**Adjusting share of Li replaced by Na to reach a target lattice parameter c in Li3BrCl2 (Immm)**

For Li3BrCl2 (Immm), the share of Li replaced by Na is varied until the lattice parameter c comes to 11.943 Å within 0.050 Å, with each run calculated by PET-MAD-S 1.6 in UPET. For now, the runs are limited to the settings 0, 16.7, 50, 83.3 and 100 %.

Starting at 0 %, the calculation gives 11.098 Å.

Too low at the extreme setting means the remaining settings are all on one side. The next run uses 50 % and returns 11.713 Å.

Using a straight line through the two latest results gives about 69 %, and the run at 83.3 %, the nearest setting, gives 11.961 Å.

This lies within the tolerance, so the search ends here.